Finding the biaxial strain in the (001) plane that gives CuIr2S4 (spinel) a chosen volume per atom

For CuIr2S4 (spinel), the volume per atom depends on the biaxial strain in the (001) plane. The search seeks a volume per atom of 16.850 Å³, within 0.060 Å³. The calculations use VASP 6.6.1 with PBE. Runs can be made at -4.5, -3, -1.5 and 0 % only.

The first run, at -1.5 %, gives 17.217 Å³. The last result was too high. In general, stretching a crystal usually gives it more volume. This led to -4.5 % as the next setting, with a result of 16.670 Å³.

A linear estimate from the last two runs puts the target near -3.5 %. The closest setting is -3 %, which gives 16.947 Å³. Neither -4.5 % nor -3 % gives a result within the tolerance, although the target of 16.850 Å³ lies between them. They are neighbouring settings. The closer value, 16.947 Å³, belongs to -3 %. A straight line between the two results reaches the target at about -3.5 %.